Question: at which biaxial strain in the (010) plane does the minimum direct gap of HfSn3O8 (Pmmm) reach 0.761 eV, within 0.030 eV? The answer is obtained from PBE calculations in SIESTA 5.4.2. Calculations are available only at 0, +1.5, +3 and +4.5 %.

An initial calculation at 0 % gives 0.974 eV. The value from the first run, taken at the outermost setting, was too high. This left one side of the range open, and +1.5 % was tried next, with the result 0.741 eV. The deviation from the target 0.761 eV is within the tolerance, so the search stops here. An interpolated estimate of the setting for exactly 0.761 eV is +1.37 %.